This search targets a minimum direct gap of 2.744 eV (within 0.010 eV) for ZrTiPb2O6 (I4mm) by varying the biaxial strain in the (001) plane. All runs use PBEsol in VASP 6.6.1. The settings available to me were -1.5, -0.75, 0, +0.75 and +1.5 %, and I have no results in between.

The initial run at 0 % gives a value of 2.562 eV.

Since the result is too low and one run does not indicate the direction, I add a run at +0.75 %, which gives 2.499 eV.

The last two runs, joined by a straight line, put the target at roughly -2.17 %. At -1.5 %, the nearest available setting, I find 2.738 eV.

The result agrees with 2.744 eV within the tolerance, which concluded the search. In total I made three runs.